I looked for the pressure at which BeTe (zinc blende) has a width of the top valence band of 5.0 eV, within 0.1 eV. The runs used PBEsol in the unnamed plane-wave code. The calculations can only be done at -2, -1, 0, 2.1, 4.5, 9, 15, 22.5 and 30 GPa, so those are the values to pick from.

First I tried −1 GPa. The result was 3.2 eV.

That is too low. One run doesn't tell which way to go, so I ran a second one at 0 GPa. It gave 3.3 eV.

A linear estimate from the last two runs puts the target near 17.0 GPa. I used 15 GPa, the closest setting available. The result was 4.3 eV.

A straight line through the last two runs reaches the target at about 25.5 GPa. The nearest available setting is 22.5 GPa. It gave 4.6 eV.

A straight line through the two latest results hits the target near 32.5 GPa. The nearest setting is 30 GPa, and there the result was 5.0 eV.

This lies within the tolerance of the target. The search took five runs.